Using PBEsol in GPAW 26.7.0, we search for the thickness of a film with (10-10) faces at which the electron affinity of InN (wurtzite) equals 4.97 eV to within 0.02 eV. The starting point for these calculations was a set of structures already relaxed with PBE. We should keep in mind that runs are possible only at 6.2, 9.3, 12.4 and 15.5 Å.

The search opens with a run at 9.3 Å, which gives 4.85 eV. Since the result is too low and one point does not reveal the direction, we try 6.2 Å next and obtain 4.62 eV.

The direction was wrong, so we move to the other side, to 15.5 Å, and find 5.06 eV. Because the target sits between the results at 9.3 Å and 15.5 Å, we next try 12.4 Å, between those settings, and find 4.98 eV. This meets the target of 4.97 eV within the tolerance, which brings the search to an end.